## Setting the pressure to obtain a target lattice parameter a for CsCdCl3 (cubic perovskite)

Our question concerns CsCdCl3 (cubic perovskite): what pressure brings its lattice parameter a to 5.185 Å, give or take 0.003 Å? To find out, we run r2SCAN calculations in GPAW. Keep in mind that runs are available only at 0, 0.5, 1 and 1.5 GPa, so the answer has to be one of these values.

At 1 GPa, where we start, the calculation gives 5.206 Å.

Our current result is too high, and we know that pressure usually shortens the lattice parameters. This tells us which side of the range to search, and the next run, with 1.5 GPa, gives 5.185 Å.

This lies within the tolerance of the target, so the search ends here.